Finding a crystal with a set density among crystals of space group P4/mmm that contain silicon

Which of 12 crystals of space group P4/mmm that contain silicon has a density of 4.9 g/cm³, within 0.1 g/cm³? To answer this, the density was calculated one candidate at a time using PBE in Quantum ESPRESSO 7.5.

For each candidate, the mean atomic mass is already known, as shown in the table below.

| candidate | mean atomic mass (u) |
|---|---|
| Fe6SiGe | 54.47 |
| La2PtSiO6 | 59.70 |
| Nb2SiC | 56.48 |
| Fe6PtSi | 69.78 |
| NiAuSi4 | 61.33 |
| NiRuSi4 | 45.35 |
| La2PdSiO6 | 50.83 |
| TiNbSi2 | 49.24 |
| ZrPdSi2 | 63.45 |
| Ni2SiGe | 54.53 |
| La2NiSiO6 | 46.06 |
| Ni3PdSi8 | 42.26 |

Previous results for crystals of space group P4/mmm that contain silicon reveal a tendency for a higher mean atomic mass to accompany a higher density, and the candidates were chosen with this in mind. The first candidate is La2PtSiO6, whose density comes out as 7.8 g/cm³. Because the last result is too high, Ni3PdSi8 was taken next, as its mean atomic mass of 42.26 u is lower, and the calculation gives 4.9 g/cm³. This is close enough to the target of 4.9 g/cm³, so this crystal is the one that was sought, found after two runs.